## Density of VInTe3 (P3m1) as a function of biaxial strain in the (0001) plane

Runs with PBE+D3(BJ) in GPAW are used to find the biaxial strain in the (0001) plane at which VInTe3 (P3m1) reaches a density of 6.199 g/cm³. A deviation of up to 0.020 g/cm³ is accepted. The settings available for runs are -2, -1, 0, +1 and +2 %, and no others.

The first run, at -2 %, gives 6.375 g/cm³.

The current value is too high. The next setting follows from physics, because stretching a crystal usually lowers its density. We choose 0 %. It yields 6.202 g/cm³.

The tolerance is met, so the search ends. It took two runs in total.